Using RPBE in GPAW 26.7.0, we search for the strain along [001] under uniaxial stress at which the volume per atom of ZrC (rock salt) comes to 13.31 Å³, allowing a deviation of 0.02 Å³. The setting must come from the list 0, +1.5, +3 and +4.5 %, as these are the only values at which a run is possible.

We start the search at 0 %, which gives 13.19 Å³.
So far the value is too low. Given that stretching a crystal usually gives it more volume, the search turns to +1.5 %, where the calculation yields 13.32 Å³.
This meets the target 13.31 Å³ within the tolerance and ends the search after two runs.
An interpolation between the runs puts the exact value of 13.31 Å³ near +1.38 %.